Uniaxial stress of YRu2P2 (I4/mmm) as a function of strain along [001] under uniaxial stress

Using the unnamed code with r2SCAN, we search for the strain along [001] under uniaxial stress that brings the uniaxial stress of YRu2P2 (I4/mmm) to 3.677 GPa within 0.400 GPa. Calculations are available only at -2, -1, +1 and +2 %.

Starting at −2 % gives −4.592 GPa. The current value is too low, and more stretching needs more tensile stress. The search therefore moves to −1 %, with −2.178 GPa.

The last two results, joined by a straight line, meet the target near +1.4 %. At +1 %, the closest available setting, the value is 1.889 GPa. From a straight line through the last two points, the target lies near +1.9 %. The run at +2 %, closest to it, yields 3.511 GPa. With this result within tolerance, the search for 3.677 GPa ends.

The complete sequence of runs is given in the following table.

```
strain (%)  uniaxial stress (GPa)
−2                         −4.592
−1                         −2.178
1                           1.889
2                           3.511
```